Search over pressure for a chosen mean nearest-neighbour distance of SrCuO2 (Cmcm)

For SrCuO2 (Cmcm), the pressure giving a mean nearest-neighbour distance of 2.0299 Å, to within 0.0030 Å, was sought through a series of calculations with r2SCAN in VASP 6.6.1. Only the settings 0, 5, 10, 15 and 20 GPa were open to calculation.

The run at 0 GPa came first and gave 2.0427 Å. It was known that pressure usually brings the atoms closer together. As the value was too high, 5 GPa was chosen next, and it gave 2.0284 Å. With this value inside the tolerance, the search was complete after two runs.